Target: a density of 8.36 g/cm³ for In2Ni3Cu (P-6m2), within 0.01 g/cm³. Variable: biaxial strain in the (0001) plane. Method: PBEsol in GPAW. Runs are available only at -1, -0.5, 0, +0.5 and +1 %.

Run 1 at 0 % yields 8.42 g/cm³. Stretching a crystal usually lowers its density. With the value too high, the next run uses +0.5 % and gives 8.36 g/cm³. This meets the target of 8.36 g/cm³ within tolerance, so no further runs are needed.